### The bulk modulus of crystals with the cubic Laves structure and the search for a target value

I wanted to find out which of 11 crystals with the cubic Laves structure had a bulk modulus of 87.37 GPa, within 4.00 GPa. The candidates were calculated one at a time with PET-OMat-S in UPET. Earlier calculations had given the volume per atom for each candidate, as shown in the following table.

```
candidate,volume per atom (Å³)
TiZn2,15.18
KBi2,36.82
CsBi2,39.63
RbBi2,38.01
ScAl2,18.20
Co2Mo,11.97
ZrCd2,21.67
NaBi2,34.66
YAl2,20.36
SrCo2,17.31
ZrNb2,20.37
```

The choice was guided by earlier results for crystals with the cubic Laves structure, in which a larger volume per atom was mostly found together with a lower bulk modulus.

1. For the first candidate, YAl2, the bulk modulus was 75.18 GPa.
2. Because the result was too low, the search turned to a smaller volume per atom. ScAl2, with a volume per atom of 18.20 Å³, gave 87.61 GPa.

This identified the crystal that had been sought, so no more candidates were checked.